## ZnS (zinc blende): minimum direct gap against thickness of a film with (110) faces

We seek the thickness of a film with (110) faces at which ZnS (zinc blende) has a minimum direct gap of 2.226 eV, to within 0.009 eV. The minimum direct gap is calculated with LDA using GPAW. The geometries used here come from an earlier relaxation with PBE. Consider only 3.9, 5.8, 7.7 and 9.6 Å, since runs at any other setting are not possible here.

The first run, at 9.6 Å, gives 2.137 eV. The first value is too low, and it was obtained at an end of the range. Only one direction is left. Setting 5.8 Å gives 2.251 eV. We next take 7.7 Å, between 5.8 Å and 9.6 Å, whose results enclose the target. It gives 2.229 eV. The value is accepted. In total, three runs were made.